We sought the biaxial strain in the (100) plane at which the volume per atom of CoCuSi2 (Pmn2_1) reached 12.38 Å³ to within 0.01 Å³, using MACE-MPA-0 calculations in MACE. Only the settings -2.25, -1.5, -0.75 and 0 % were accessible to the calculations.

At −0.75 %, the first result was 12.42 Å³.

−1.5 % came next and gave 12.38 Å³. It was chosen because the value had been too high and stretching a crystal usually gives it more volume. That result lay close enough to the target of 12.38 Å³, so no further runs were made.